The task is to tune the pressure for ZnCd4HgS6 (Cm) until its lattice parameter c is 7.9979 Å, give or take 0.0080 Å. Each run is a Stillinger-Weber calculation in LAMMPS. The setting is limited to a fixed set. It can take 0, 1, 2, 3 and 4 GPa, and nothing in between.

Starting at 0 GPa gives 8.1595 Å. We try 2 GPa next, because the value is too high and pressure usually shortens the lattice parameters. The run gives 8.0786 Å. The last two runs define a straight line. It meets the target at roughly 4.0 GPa. At 4 GPa, the nearest setting, we get 8.0022 Å. That is close enough to 7.9979 Å. We stop here.

The table sums up the runs. The rows follow the order of calculation.

| pressure (GPa) | c (Å) |
|---|---|
| 0 | 8.1595 |
| 2 | 8.0786 |
| 4 | 8.0022 |